For MgZn7O8 (C2/m), the biaxial strain in the (001) plane is sought at which the in-plane stress equals -2.8 GPa within a tolerance of 0.3 GPa. The calculations are done with PET-OMAD-S in UPET 0.3.1. The settings for which runs can be made are limited to -1, -0.5, +0.5 and +1 %. Values between or beyond these cannot be calculated.

A first run is made at +1 %. It gives 2.4 GPa. With the value too high, the choice of the next setting follows from physics: more stretching needs more tensile stress. The run at -0.5 % gives -1.4 GPa. A linear estimate from the last two results places the target at about -1.05 %. The closest setting available, -1 %, gives -2.9 GPa. The target is thus met within the tolerance, and the search concludes after three runs.